The aim is to find the pressure at which Sr3Hf2SnO9 (P4/mmm) has a mean nearest-neighbour distance of 2.181 Å, to within 0.001 Å. The runs use r2SCAN in VASP. We can only run the calculations at 0, 2.5, 5 and 7.5 GPa.

We start at 0 GPa and get 2.210 Å. So far the result is too high. We know that pressure usually brings the atoms closer together, so the next run uses 5 GPa. It gives 2.190 Å. The linear estimate from the last two runs puts the target near 7.2 GPa. We run at 7.5 GPa, the closest setting available, and get 2.181 Å. That result is close enough to the target of 2.181 Å, and we stop after three runs.